Among 13 crystals that contain selenium, I looked for one with a shear modulus of 11.4 GPa within 0.7 GPa, calculating the shear modulus with PET-OMat-S+D3(BJ) in UPET for one candidate at a time. From earlier calculations, I compiled the volume per atom of all candidates, as listed below.

| candidate | structure | volume per atom (Å³) |
|---|---|---|
| K2Na2H4Se3S | Cm | 21.39 |
| Cd3HgSeS3 | P3m1 | 26.23 |
| Sb2Te2Se | Cm | 30.04 |
| Ga4Te3Se | P3m1 | 28.58 |
| Zn5Te2SeS2 | Imm2 | 23.39 |
| AlInSe3 | R3c | 22.73 |
| Sb2TeSeS | Pm | 27.08 |
| Hg4Te3Se | Cm | 33.76 |
| Cd6TeSe2S3 | P31m | 27.83 |
| Al2GaSe2S | Cm | 23.48 |
| ScSbSe3 | Pnma | 23.28 |
| Ga4SeC2S | I-4 | 16.37 |
| MgZn2SeS2 | P3m1 | 21.46 |

The choice of candidates was guided by earlier results for crystals that contain selenium, in which a larger volume per atom was mostly accompanied by a lower shear modulus.

My first calculation was for ScSbSe3, giving 27.2 GPa.

The value exceeds the target. I therefore chose a candidate with a larger volume per atom, namely Ga4Te3Se (28.58 Å³), and obtained 15.2 GPa.

Drawing a straight line through the two most recent points, I expect the target at a volume per atom of roughly 30.26 Å³. I therefore calculated Sb2Te2Se, whose volume per atom of 30.04 Å³ is the closest left, and obtained 18.8 GPa.

The result for Sb2Te2Se moved away from the target, contrary to the rule of thumb, so the volume per atom is evidently not all that matters. I continued the search nonetheless. Since the result is above the target, the next candidate was Hg4Te3Se, with a larger volume per atom of 33.76 Å³. This gave 11.1 GPa.

This matches the target of 11.4 GPa within the tolerance, so the search ended here after four runs.